We wanted to find the biaxial strain in the (111) plane at which the density of Ti (fcc) came to 4.471 g/cm³, within 0.007 g/cm³, and answered this with PBE calculations in SIESTA. Only -0.8, 0, +0.8 and +1.6 % were open to calculation, so the answer had to be chosen from among these values.

At 0 %, the first calculation gave 4.571 g/cm³. The result so far was too high. Since stretching a crystal usually lowers its density, the next run used +0.8 %, which gave 4.521 g/cm³. Treating the last two results as lying on a straight line gave an estimate of about +1.60 %, so the next run was made at +1.6 %, yielding 4.476 g/cm³. This was within the tolerance of the target, and the search ended after three runs.